Search for the biaxial strain in the (0001) plane that sets the volume per atom of Si2Ge (P-3m1)

The aim is to find the biaxial strain in the (0001) plane at which Si2Ge (P-3m1) has a volume per atom of 21.71 Å³, within 0.07 Å³. The volume per atom is calculated with PBEsol in GPAW. Calculations are available only at -2, -1, 0, +1 and +2 %.

The search begins at 0 %, with a result of 20.99 Å³.

So far the value is too low. The next setting, +2 %, is chosen on the side indicated by the fact that stretching a crystal usually gives it more volume, and it gives 21.66 Å³. The result lies within the tolerance, so the search stops here.